The task is to find the biaxial strain in the (0001) plane that brings the density of V3Pb (P6_3/mmc) to 9.346 g/cm³. A deviation of up to 0.010 g/cm³ is accepted. We use r2SCAN in VASP 6.6.1. The available settings are -1, -0.5, 0, +0.5 and +1 %. No others can be used.

First, a run at +0.5 %. It gives 9.228 g/cm³.

The value so far is too low. It is known that stretching a crystal usually lowers its density. The next run therefore used -0.5 % and gave 9.349 g/cm³.

The value falls within the tolerance. The search took two runs in all.